Which of 11 films with (11-20) faces has an ionisation energy of 5.227 eV, within 0.100 eV? The ionisation energy is calculated with PBE in GPAW for one candidate at a time.

Previous calculations provide the band gap for all candidates.

| candidate | crystal structure | film | band gap (eV) |
|---|---|---|---|
| Ga2InBiAs2(11-20) | P3m1 | 8.6 Å | 0.553 |
| CdPbTeSe(11-20) | R3m | 6.5 Å | 1.620 |
| GaAuTe2(11-20) | R3m | 6.8 Å | 0.262 |
| Li2Zn2AsP(11-20) | R3m | 8.3 Å | 1.153 |
| ScAgS2(11-20) | R3m | 5.6 Å | 1.597 |
| Cd3Hg3Te2Se4(11-20) | – | 7 Å, Se at the surface | 0.800 |
| Al2CS(11-20) | P3m1 | 6.9 Å | 1.514 |
| BaCd2TeC(11-20) | P3m1 | 8.8 Å | 0.665 |
| SiGe(11-20) | P3m1 | 8.0 Å, H-capped | 1.216 |
| RbAsF6(11-20) | R-3 | 7.8 Å | 5.178 |
| ZnGeO3(11-20) | R-3 | 10.1 Å | 1.694 |

For films with (11-20) faces, previous results indicate that the ionisation energy is mostly higher where the band gap is larger. The search uses this to select candidates.

First, BaCd2TeC(11-20) is calculated. Its ionisation energy comes out as 3.857 eV. The result is too low. The next candidate therefore has a larger band gap: ZnGeO3(11-20), at 1.694 eV, which gives 7.287 eV. A straight line through the last two results suggests a band gap near 1.076 eV. Li2Zn2AsP(11-20), at 1.153 eV, is the nearest remaining candidate and yields 4.071 eV. The last two results, joined by a straight line, point to a band gap of about 1.347 eV. The next candidate is SiGe(11-20), whose band gap of 1.216 eV comes closest, and it gives 4.630 eV. Too low a result calls for a larger band gap. The choice falls on CdPbTeSe(11-20), whose band gap is 1.620 eV, and it gives 4.974 eV. After five runs, the search closes without a crystal of the required kind. The rule applied throughout, together with the values obtained, points to a band gap between 1.620 eV and 1.694 eV, yet no remaining candidate lies in that range. Of the computed crystals, CdPbTeSe(11-20) comes nearest, with 4.974 eV.